## Search among crystals with the Heusler structure that contain platinum for a crystal with a specified minimum optical phonon frequency

We searched 15 crystals with the Heusler structure that contain platinum for a crystal whose minimum optical phonon frequency equals 139.82 cm⁻¹ to within 4.00 cm⁻¹, calculating one candidate at a time with PET-OMAD-S in UPET.

Previously calculated values of the mean nearest-neighbour distance for the candidates are summarised below.

```json
[
  {"candidate": "Ti2PtMo", "mean nearest-neighbour distance (Å)": 2.69},
  {"candidate": "TiCu2Pt", "mean nearest-neighbour distance (Å)": 2.58},
  {"candidate": "LiCd2Pt", "mean nearest-neighbour distance (Å)": 2.79},
  {"candidate": "LiSc2Pt", "mean nearest-neighbour distance (Å)": 2.82},
  {"candidate": "Sc2ZnPt", "mean nearest-neighbour distance (Å)": 2.83},
  {"candidate": "LiAl2Pt", "mean nearest-neighbour distance (Å)": 2.61},
  {"candidate": "Sc2GaPt", "mean nearest-neighbour distance (Å)": 2.84},
  {"candidate": "LiZrPt2", "mean nearest-neighbour distance (Å)": 2.74},
  {"candidate": "Sc2PdPt", "mean nearest-neighbour distance (Å)": 2.82},
  {"candidate": "AlCu2Pt", "mean nearest-neighbour distance (Å)": 2.56},
  {"candidate": "LiIn2Pt", "mean nearest-neighbour distance (Å)": 2.82},
  {"candidate": "TaPtRu2", "mean nearest-neighbour distance (Å)": 2.68},
  {"candidate": "YPt2Sn", "mean nearest-neighbour distance (Å)": 2.91},
  {"candidate": "LiGa2Pt", "mean nearest-neighbour distance (Å)": 2.63},
  {"candidate": "LiMg2Pt", "mean nearest-neighbour distance (Å)": 2.75}
]
```

The choice was guided by earlier results for crystals with the Heusler structure that contain platinum, in which a larger mean nearest-neighbour distance mostly went with a lower minimum optical phonon frequency.

For Sc2ZnPt, the first crystal calculated, the result was 74.19 cm⁻¹.

The value was below the target. A crystal with a smaller mean nearest-neighbour distance, TaPtRu2 at 2.68 Å, was calculated next and yielded 112.16 cm⁻¹.

A linear estimate from the two most recent results put the target near a mean nearest-neighbour distance of 2.57 Å. The closest remaining candidate was AlCu2Pt, with 2.56 Å, which yielded 165.41 cm⁻¹.

A straight line through the last two results placed the target at a mean nearest-neighbour distance of about 2.62 Å. Of the remaining candidates, LiGa2Pt came closest (2.63 Å) and gave 137.70 cm⁻¹.

This crystal was therefore the one sought, and the search ended.